### Finding a crystal with a chosen surface energy among films with (100) faces that contain copper

Among 13 films with (100) faces that contain copper, we look for one with a surface energy of 1.869 J/m² within 0.030 J/m², calculating the surface energy with EAM in LAMMPS for one candidate at a time. For each candidate, the mean nearest-neighbour distance is already known from earlier calculations:

| candidate | crystal structure | film | mean nearest-neighbour distance (Å) |
|---|---|---|---|
| NiCu5(100) | C2/m | 12.2 Å | 2.526 |
| Al3Cu4(100) | C2/m | 4.2 Å | 2.539 |
| TiCu(100) | P4/nmm | 10.9 Å | 2.603 |
| NiCu2Ag(100) | I-4m2 | 7.4 Å | 2.573 |
| Al4Cu3(100) | C2/m | 8.7 Å | 2.552 |
| Al2CuAg(100) | Imm2 | 4.4 Å | 2.656 |
| AlCu(100) | C2/m | 11.3 Å | 2.538 |
| Co3NiCu2(100) | C2/m | 6.2 Å | 2.483 |
| Al6Cu(100) | C2/m | 5.6 Å | 2.609 |
| Cu5Au2(100) | C2/m | 13.1 Å | 2.524 |
| Al2Cu(100) | I4/mcm | 9.1 Å | 2.504 |
| CoNiCu(100) | Imm2 | 6.1 Å | 2.477 |
| Al4CuPt(100) | I422 | 12.3 Å | 2.597 |

Among films with (100) faces that contain copper, a larger mean nearest-neighbour distance mostly goes with a lower surface energy, according to earlier results. The search uses this to pick the next candidate.

The first candidate is NiCu5(100), and its surface energy comes out as 1.462 J/m².

We continue with CoNiCu(100), whose mean nearest-neighbour distance is smaller at 2.477 Å, because the last result is too low. This yields 2.012 J/m².

A straight line through the last two results crosses the target at a mean nearest-neighbour distance near 2.490 Å. We therefore calculate Co3NiCu2(100), whose mean nearest-neighbour distance of 2.483 Å is closest, and get 1.754 J/m².

None of the untried candidates has a mean nearest-neighbour distance between 2.477 Å and 2.483 Å, the range in which the results so far and the search rule place the wanted crystal. The search therefore ends after three runs without finding it. The closest value belongs to Co3NiCu2(100), at 1.754 J/m².